## Matching a wanted change in volume per atom within a set of chlorine-doped crystals

To find a crystal with a change in volume per atom of -1.003 %, within 0.200 %, among 11 chlorine-doped crystals, we calculate the change in volume per atom of the candidates one by one, with r2SCAN+rVV10 in the unnamed plane-wave code. For each candidate the distance to the site's neighbours is known from earlier calculations, and the values are as follows.

```
candidate,crystal structure,defect,mean distance to neighbours (Å)
HfCu2Se3,C2/m,"Cl-doped, cell of 24 atoms",2.8540
Ge7SnSe8,Cm,"Cl-doped, cell of 32 atoms",2.8571
Ga2Se3,I4_1md,"Cl-doped, cell of 40 atoms",2.5386
Mo4Te5S3,Cm,"Cl-doped, cell of 24 atoms",2.5273
ZrO2,I4_1/amd,"Cl-doped, cell of 30 atoms",2.5382
Te6Br2O11,Cmcm,"Cl-doped, cell of 38 atoms",3.5044
FeSbO4,Cmmm,"Cl-doped, cell of 24 atoms",2.3726
Cu2SiS3,Cmc2_1,"Cl-doped, cell of 36 atoms",2.5511
LuScAl2O6,P-3m1,"Cl-doped, cell of 30 atoms",2.1837
WMoSe2S2,Pm,"Cl-doped, cell of 24 atoms",2.5136
CaF2,fluorite,"Cl-doped, cell of 48 atoms",2.5913
```

Among chlorine-doped crystals, a larger distance to the site's neighbours has mostly gone with a smaller change in volume per atom in earlier results. We use this to decide which candidate to try. We start with Cl-doped ZrO2, which gives 2.580 %. Too high. The next candidate, Cl-doped Ge7SnSe8, has a larger distance to the site's neighbours of 2.8571 Å and gives -0.979 %. This crystal satisfies the requirement, and we can stop after two runs.